We screen 14 crystals that contain silicon for a formation energy of -2.14 eV/atom, allowing 0.09 eV/atom, with sequential MACE-MPA-0 calculations in MACE 0.3.16.

For each candidate, the volume per atom is known from earlier calculations, as the following table shows.

```
candidate      structure  volume per atom (Å³)
Si3Ge                R3m                21.075
TiSi2O6           I4/mmm                 8.187
TiCo2PdSi8        P4/mmm                14.493
Si4Ge3Pb4C5           Pm                18.361
Co4PtSi10           C2/m                13.569
RuMo2Si6           P-3m1                14.872
HfTiSi3Ge             C2                15.614
Ti2SiGe3              C2                15.538
Si5PbN8               Pm                11.582
CuSiAsS              R3m                19.432
SiP2                Pa-3                15.814
HfSiGePbO8            P2                10.910
BaSrCaMgSi2O8       P3m1                13.208
Mg3SiSe             P3m1                22.627
```

The choice follows a trend from earlier results: among crystals that contain silicon, a larger volume per atom mostly comes with a higher formation energy. For Co4PtSi10, the first candidate, the calculation gives -0.48 eV/atom. To bring the value down, we move to TiSi2O6, which has a smaller volume per atom (8.187 Å³). Its result is -2.16 eV/atom. This makes it the crystal sought, and the search stops here.